Runs with r2SCAN in VASP 6.6.1 are used to locate the strain along [010] under uniaxial stress at which the volume per atom of Ga2Se3 (Cc) equals 25.07 Å³, within 0.01 Å³. Runs can be set up at -0.5, 0, +0.5 and +1 %. Intermediate settings are not possible.

At +0.5 % the first run gives 25.23 Å³.

The value is too high. Stretching a crystal usually gives it more volume, so the search moves to 0 %, which gives 25.15 Å³.

A linear estimate gives about -0.50 %. Run at -0.5 %, nearest possible: 25.07 Å³.

That meets the target 25.07 Å³ within tolerance. Search stopped after three runs.